We looked for a crystal among 13 crystals of three elements whose Young's modulus is 43.0 GPa, with a tolerance of 10.0 GPa. Each candidate was calculated in turn with PBEsol in Quantum ESPRESSO 7.5.

Earlier calculations give us the volume per atom of each candidate, listed in the following table.

```
candidate	volume per atom (Å³)
Li2InPt (F-43m)	15.5
AlGa3P4 (P-4m2)	20.2
Li2PbO3 (Cmc2_1)	12.4
CdZnS2 (P3m1)	21.9
NbWMo2 (Cmmm)	15.9
CaCo2Ge2 (I4/mmm)	15.6
BeCd3Te4 (P-43m)	30.9
ZnMoN2 (P6_3/mmc)	9.6
MgZnF4 (I4_1md)	11.3
La4As3P (Pm-3m)	28.1
In3BSb4 (P-43m)	29.6
Li2CuGe (F-43m)	12.7
B3PN2 (I-4m2)	7.6
```

Previous results for crystals of three elements suggest that the volume per atom and the Young's modulus tend to move in opposite directions: a larger volume per atom mostly means a lower Young's modulus. We let this guide our choice.

First we calculated Li2CuGe: 114.8 GPa. This is too high, so next we tried a crystal with a larger volume per atom: NbWMo2, whose volume per atom is 15.9 Å³. It gives 305.0 GPa. For NbWMo2, the result moved away from the target, against the rule of thumb, so the volume per atom is not all that counts. We carried on with the search. Being too high, the result led to the choice of In3BSb4, a crystal with a larger volume per atom of 29.6 Å³, which yielded 62.6 GPa. The linear estimate from the last two results is a volume per atom of about 30.7 Å³. We chose BeCd3Te4, the nearest of those left at 30.9 Å³, and got 47.2 GPa. This matches 43.0 GPa within the tolerance, so the search is over.